A worked example: screening crystals that contain yttrium by band gap

Here we search among 9 crystals that contain yttrium for a band gap of 8.11 eV. A result within 0.20 eV counts as a match. We calculate the candidates one after another with HSE06@PBE in GPAW 26.7.0. The crystal structures used here were relaxed beforehand with a different method, PBEsol. For each candidate, the mean atomic mass is already available. The table below lists it.

| candidate | mean atomic mass (u) |
|---|---|
| LaYGa2O6 (I-42m) | 46.33 |
| YGa7P8 (P3m1) | 51.55 |
| LuYP2O8 (I-4m2) | 37.82 |
| NaYSn2O6 (P4/mmm) | 44.53 |
| Y3AlO6 (R3) | 38.97 |
| LaY3O6 (R3) | 50.16 |
| KY2AgO4 (C2/m) | 48.60 |
| YAl2Ga2InSb6 (Cm) | 93.97 |
| La5YO9 (Cm) | 61.83 |

Among crystals that contain yttrium, a higher mean atomic mass mostly goes together with a smaller band gap, as earlier results show. This gives us a useful hint for choosing the next candidate.

We start with KY2AgO4, whose band gap comes out as 3.63 eV. Too low, so next comes LuYP2O8 with a lower mean atomic mass of 37.82 u, giving 8.04 eV. This falls within the tolerance, so the search is complete after two runs, and this crystal is our answer.